The task is to find the biaxial strain in the (001) plane that gives TiHClO (Pmm2) a net spin moment per atom of 0.290 μB, to within 0.004 μB. The net spin moment per atom is calculated with PBEsol in VASP. Runs are possible at -1.6, -0.8, 0, +0.8 and +1.6 % and at no other setting.

We begin at 0 %. The result is 0.262 μB. The value falls short of the target. To learn the direction, we try +0.8 %, which gives 0.289 μB. This value is close enough to the target of 0.290 μB. No further run is needed.